**A screen of crystals of space group Pca2_1 by lattice parameter a**

Which of 13 crystals of space group Pca2_1 has a lattice parameter a of 5.27 Å, within 0.05 Å? The lattice parameter a is calculated for one candidate at a time, with PET-MAD-S 1.6 in UPET. The candidates and their known values of the mean atomic mass are given below.

```
candidate  mean atomic mass (u)
HfO2                      70.16
AlBN2                     16.45
InAlN2                    42.45
PtGeSe                   115.56
ZrS2                      51.78
ZnSnN2                    53.03
TiS2                      37.33
PdSnS                     85.73
WMoC                      97.27
NaGeNO                    31.41
ZrO2                      41.07
GaAlN2                    31.18
CdHgS2                    94.28
```

The choice here is guided by earlier results for crystals of space group Pca2_1: a higher mean atomic mass mostly comes with a larger lattice parameter a.

The search begins with AlBN2. Its lattice parameter a is 4.79 Å. The result lies below the target. The next candidate therefore has a higher mean atomic mass: ZrO2, at 41.07 u, which gives 5.28 Å. This crystal is the one that was looked for, and the search ends here.